We want the biaxial strain in the (001) plane at which Sr2TiNbO6 (P4/mmm) has a density of 5.40 g/cm³, to within 0.02 g/cm³, and we find it with PET-OMAD-S calculations in UPET. The possible settings are 0, +1.5, +3 and +4.5 %. Runs at other values are not an option.

The first run, at 0 %, gives 5.51 g/cm³. Physics gives a clear hint here, since stretching a crystal usually lowers its density. As the value so far is too high, the next step is +3 %, which yields 5.27 g/cm³. The last two runs, joined by a straight line, reach the target at roughly +1.4 %. So the next run is at +1.5 %, the nearest setting available, giving 5.39 g/cm³. This is close enough to the target of 5.40 g/cm³, and the search stops.